Our goal is a lattice parameter c of 5.8606 Å for BaCaHf2O6 (Pmm2), within 0.0040 Å, and the setting we can change is the pressure. We find it by running PBEsol calculations in Quantum ESPRESSO 7.5. To answer this, we work with a short list of settings: 0, 2, 4 and 6 GPa. No other settings can be used for the runs.

Our first calculation is at 0 GPa, and the result is 5.8879 Å. At this point the result is too high. Here a basic fact helps us: pressure usually shortens the lattice parameters. Following it, we choose 4 GPa for the next run and obtain 5.8362 Å. The last two runs define a straight line, and that line reaches the target near 2.1 GPa. The closest setting on offer is 2 GPa. It gives 5.8612 Å. Because this is within the tolerance, the search is finished after three runs.